Setting the volume per atom of Co3RuSi8 (C2/m) by adjusting the pressure

Using PBE in CP2K 2026.2, we look for the pressure that brings the volume per atom of Co3RuSi8 (C2/m) to 13.10 Å³, within 0.02 Å³. We can run calculations at 0, 1.5, 3, 4.5 and 6 GPa and at no other settings.

The first run, at 6 GPa, gives 12.99 Å³.

As pressure lowers the volume per atom, and the result so far is too low, 4.5 GPa is tried next. It yields 13.09 Å³.

That is within the tolerance, and the search is complete.